### Tuning the density of ZrTiO4 (C2/m) through the biaxial strain in the (010) plane

This study searches for the biaxial strain in the (010) plane that brings the density of ZrTiO4 (C2/m) to 4.077 g/cm³, to within 0.006 g/cm³, using PET-OMat-S calculations in UPET. Only the settings -0.75, 0, +0.75 and +1.5 % were available for the runs.

The first run, at 0 %, gives 4.114 g/cm³. At this point the result is too high. It is known that stretching a crystal usually lowers its density. This points the search toward +0.75 %, where the value is 4.076 g/cm³. Since this falls within the tolerance, the search is finished. Interpolation between the calculated runs gives about +0.730 % as the setting for exactly 4.077 g/cm³.